Which of 13 crystals of space group P-6m2 that contain nickel has a longitudinal speed of sound of 5.699 km/s, within 0.080 km/s? We calculate the longitudinal speed of sound candidate by candidate with SevenNet-l3i5 in SevenNet. Each candidate comes with a known mean atomic mass, as listed here:

```
candidate	mean atomic mass (u)
FeNi2Pt	92
FeNiIr2	125
Ni5CuRu	65
Sc2NiGeN4	35
FeNiPt2	126
RbIn6Ni4	92
Ni2Pd	75
Sr2NiCuSb2	90
Co6NiPt	76
Sr2NiCuP2	60
GaNi6Sn	68
Sr2NiCuAs2	75
MnFeNi2	57
```

Among crystals of space group P-6m2 that contain nickel, a higher mean atomic mass has mostly gone together with a lower longitudinal speed of sound in earlier results, and the search makes use of this.

The search opens with Sr2NiCuP2. Its longitudinal speed of sound is 4.886 km/s. Too low. Next comes Sc2NiGeN4, with a lower mean atomic mass of 35 u. We obtain 5.952 km/s. The result lies above the target. We move to a higher mean atomic mass and choose MnFeNi2 (57 u), which yields 5.809 km/s. After three runs, we stop the search. Judging from the results and the rule that guides the search, the wanted crystal has a mean atomic mass between 57 u and 60 u. No remaining candidate has a mean atomic mass in this interval. Of the computed crystals, MnFeNi2 comes closest, with 5.809 km/s.